Goal of this search: an in-plane stress of -0.5 GPa for LaAu (Cmcm), with a tolerance of 0.1 GPa. The setting varied is biaxial strain in the (001) plane. Calculations use r2SCAN in the unnamed code. For this search, the available settings are -1, -0.5, +0.5 and +1 %. Values in between cannot be calculated.

The search begins at +1 %, with a result of 0.7 GPa.
Here the result is too high. It is known that more stretching needs more tensile stress. Following this, we try +0.5 %. It yields 0.4 GPa.
A straight line through the last two runs reaches the target near -1.00 %. The closest available setting is -1 %. It gives -0.8 GPa.
By a straight line through the last two points, the target lies at about -0.62 %. The run at -0.5 %, the nearest setting, gives -0.4 GPa.
The result matches -0.5 GPa within the tolerance. We stop here.